# Matching a wanted maximum atomic spin moment among films that contain cobalt

My aim was a crystal with a maximum atomic spin moment of 2.796 μB, within 0.100 μB, chosen from 13 films that contain cobalt. I calculated each candidate's maximum atomic spin moment in turn with PBEsol in GPAW.

Earlier calculations already give the density of states near the Fermi level of each candidate, and I have collected them in the table below.

\begin{tabular}{lrrr}
\hline
candidate & crystal structure & film & DOS within 0.2 eV of the Fermi level (states/eV per atom) \\
\hline
CaCoNiP2(100) & I-4m2 & 7.7 Å & 0.58 \\
FeCoNi2(110) & Pmmm & 4.0 Å & 1.02 \\
Fe2Co3(001) & C2/m & 7.9 Å & 1.09 \\
Al2Co(11-20) & P-3m1 & 6.9 Å & 0.81 \\
CaCo2As2(101) & I4/mmm & 7.4 Å & 0.60 \\
Co2PtIr(001) & – & 9 Å, Ir at the surface & 1.40 \\
CoRuSi2(100) & P2\_1 & 13.7 Å & 0.52 \\
Fe2Co4Pd3(001) & – & 12 Å, Fe at the surface & 1.23 \\
FeCoPd(110) & I4mm & 9.7 Å & 1.06 \\
VCo2Sn(110) & Heusler & 8.4 Å & 0.86 \\
CoPt(10-10) & R-3m & 3.8 Å & 1.30 \\
Fe4Co(110) & I4/m & 4.4 Å & 1.13 \\
CoNiPd(110) & I4mm & 5.5 Å & 1.37 \\
\hline
\end{tabular}

For films that contain cobalt, earlier results show a clear tendency: a higher density of states near the Fermi level mostly comes with a larger maximum atomic spin moment. I let this guide the choice.

I started with FeCoPd(110), which gives 2.942 μB. Since the value is too high, I chose FeCoNi2(110), with a density of states near the Fermi level of 1.02 states/eV per atom, which is lower. The result is 2.737 μB. That value is what I was looking for, so the search ends with this crystal.